Among 15 crystals of space group R-3m, the one with a density of 16.888 g/cm³, within 0.400 g/cm³, is sought. The density is calculated with PET-OMat-S in UPET 0.3.1 for one candidate at a time. For all candidates, the mean atomic mass is available in advance, as listed below.

| candidate | mean atomic mass (u) |
|---|---|
| LiMnS2 | 31.5 |
| NbW4 | 165.7 |
| MnAl2FePt4 | 118.1 |
| AlGaCu | 53.4 |
| Li4BrCl3 | 26.8 |
| ZrHfC2 | 73.4 |
| RbErO2 | 71.2 |
| In2Co3S2 | 67.2 |
| Zr5SiN8 | 42.6 |
| SrHgO2 | 80.1 |
| Mn2InNi4Sb | 72.7 |
| Zn3In2 | 85.2 |
| InAgO2 | 63.7 |
| NaCrO2 | 26.7 |
| Al4CoNiRu2 | 53.5 |

The choice of candidates is guided by earlier results for crystals of space group R-3m, in which a higher mean atomic mass mostly goes with a higher density. For MnAl2FePt4, the first candidate, the calculated density is 13.345 g/cm³. This result is below the target, so a crystal with a higher mean atomic mass is taken next: NbW4, whose mean atomic mass is 165.7 u. It gives 16.647 g/cm³. This is within the tolerance around the target of 16.888 g/cm³, so this crystal is the one sought. The search is ended after two runs.